Searching crystals that contain bismuth for a chosen formation energy

We look for a crystal with a formation energy of -0.6548 eV/atom within 0.0500 eV/atom among 13 crystals that contain bismuth. Each candidate gets its own PBEsol calculation in the unnamed plane-wave code.

Earlier calculations supply the volume per atom for all candidates. We list them in the table below.

| candidate | volume per atom (Å³) |
|---|---|
| HfRhBi (half-Heusler) | 21.26 |
| GeBi2Te3Se (Imm2) | 31.73 |
| Li2In4Bi2SeS3 (C2) | 27.34 |
| Ga2In2Bi2SbAs (R3m) | 31.71 |
| TlBiTe2 (I4/mcm) | 33.17 |
| Bi7Sb (R3m) | 34.13 |
| NbBiO4 (I4_1/a) | 13.21 |
| In2Co3Ag3Bi2 (Pmm2) | 19.02 |
| In4Bi3Sb (I4mm) | 28.84 |
| Bi2S3 (Pnma) | 24.26 |
| BiFeO3 (C2/m) | 11.39 |
| NaBiS2 (P-6m2) | 29.19 |
| Ag4Bi4Se7S (R3m) | 23.46 |

For crystals that contain bismuth, earlier results link a larger volume per atom mostly to a higher formation energy. We pick candidates with this in mind.

1. We start with Ag4Bi4Se7S, which gives -0.2551 eV/atom.
2. Since the value is too high, we choose HfRhBi, with a smaller volume per atom of 21.26 Å³, and obtain -0.6558 eV/atom.

The result satisfies the target -0.6548 eV/atom, so the search ends here. It takes two runs.